This section looks for a maximum zone-centre phonon frequency without LO shift of 498.9 cm⁻¹, to within 20.0 cm⁻¹, among 15 crystals of space group P4mm. The maximum zone-centre phonon frequency without LO shift of each candidate is computed separately with MACE-MPA-0 in MACE 0.3.16.

Earlier calculations give the mean nearest-neighbour distance for every candidate, as shown in the following table.

```
candidate    mean nearest-neighbour distance (Å)
BaCaNb2O6                                 2.1686
KLuTaAlO6                                 2.0595
Fe2Co3Ni3                                 2.5092
TiTaNb2                                   2.8521
Ti2HgO2                                   2.2296
SrZrAl4Pd4                                2.6177
Cu4SnAs                                   2.5769
Hf2ZnPt                                   2.7979
KNbSO2                                    2.2313
CoPt2RuSi8                                2.4134
Rb3K3Ag2O2                                2.9281
Hf3CrC2N2                                 2.1437
Ta3SbSe10                                 2.4821
Zr2TiVN4                                  2.0940
Ta2Pt3Ir3B2                               2.2073
```

Since earlier results for crystals of space group P4mm mostly pair a larger mean nearest-neighbour distance with a lower maximum zone-centre phonon frequency without LO shift, the candidates are chosen accordingly. A first calculation for Rb3K3Ag2O2 gives 240.0 cm⁻¹. Below the target, the search moves to a smaller mean nearest-neighbour distance and takes Fe2Co3Ni3 (2.5092 Å). This gives 246.8 cm⁻¹. This is too low, so a crystal with a smaller mean nearest-neighbour distance is next: Hf3CrC2N2, with a mean nearest-neighbour distance of 2.1437 Å. It gives 595.0 cm⁻¹. A straight line through the last two results puts the target at a mean nearest-neighbour distance of about 2.2446 Å. Of the remaining candidates, KNbSO2 comes nearest (2.2313 Å) and gives 474.3 cm⁻¹. A linear estimate from the last two results places the target near a mean nearest-neighbour distance of 2.2134 Å. The closest remaining candidate is Ta2Pt3Ir3B2, at 2.2073 Å, with 697.0 cm⁻¹. This is too high, so a crystal with a larger mean nearest-neighbour distance is next: Ti2HgO2, with a mean nearest-neighbour distance of 2.2296 Å. It gives 493.4 cm⁻¹. This crystal meets the target of 498.9 cm⁻¹ within the tolerance, and the search stops.